Using the unnamed code with r2SCAN, we searched for the pressure that brought the lattice parameter c of CoPtO2 (R-3m) to 17.779 Å, within a tolerance of 0.003 Å. Only the settings 0, 1.5, 3 and 4.5 GPa were available for the calculations.

We started at 0 GPa and obtained 17.801 Å. It is known that pressure usually shortens the lattice parameters. As the current value was too high, 3 GPa was tried next and yielded 17.762 Å. A linear estimate from the last two runs placed the target near 1.7 GPa. The run at 1.5 GPa, the closest available setting, yielded 17.781 Å. This met the target of 17.779 Å within the tolerance, completing the search after three runs.